A target effective electron mass among crystals that contain lithium

We searched 11 crystals that contain lithium for an effective electron mass of 0.864 mₑ (tolerance 0.030 mₑ), calculating one candidate after another with LDA in VASP. Previous calculations provide the minimum direct gap for every candidate, listed below.

| candidate | structure | minimum direct gap (eV) |
|---|---|---|
| Li2InCl5 | I4/m | 2.8 |
| LiInO2 | P6_3/mmc | 2.0 |
| Li2HfO3 | C2/m | 4.6 |
| LiAsSe2 | Cm | 0.5 |
| LiZnSb | P6_3mc | 0.5 |
| Li2MgSiSe3S | Cm | 2.5 |
| CaLiHfNbO6 | F-43m | 2.5 |
| Li2ZrMoO6 | R-3 | 2.4 |
| Na3LiS4 | P-3m1 | 1.2 |
| Li2Bi2Se3S | Imm2 | 0.6 |
| NaLiTaNbO6 | R3 | 3.2 |

Among earlier results for crystals that contain lithium, those with a larger minimum direct gap mostly have a larger effective electron mass, which guides the choice here. For Li2MgSiSe3S, the first candidate, the effective electron mass is 0.251 mₑ. The value is too low, so the next candidate, Li2HfO3, has a larger minimum direct gap (4.6 eV). It yields 0.843 mₑ. So this is the one, and the search is complete after two runs.